I looked for the pressure that brings the density of Pd3Se2 (R32) to 9.010 g/cm³, within 0.030 g/cm³, using PBEsol in the unnamed code. Only 0, 2.5, 5, 7.5 and 10 GPa are available as settings for the runs, so intermediate values can't be checked directly.

First run: 0 GPa, giving 8.646 g/cm³. As the value is too low and pressure raises the density, the search shifts to 2.5 GPa. That run gave 8.838 g/cm³. A straight-line fit to the last two runs points to about 4.7 GPa. The nearest setting is 5 GPa, with a result of 9.013 g/cm³. That meets the target: 5 GPa gives 9.013 g/cm³, against 9.010 g/cm³, after three runs.